Search over share of N replaced by S for SiGeN2O (P2_1): the maximum gap near the Fermi level should come to 1.986 eV within 0.070 eV. Calculations: LDA, VASP 6.6.1. Before the calculations, each structure was relaxed using PBEsol. The available settings are 0, 8.33, 12.5 and 25 %, and no runs can be made at other values.

Initial setting 0 % gives 3.737 eV.

The first run used a setting at one end of the available range, and its value came out too high. Only settings on one side remain, so the next run uses 12.5 %. It gives 1.794 eV.

The target lies between the results at 0 % and 12.5 %, so the next run is at 8.33 %: 1.961 eV.

That lies close enough to the target of 1.986 eV, and the search stops here after three runs.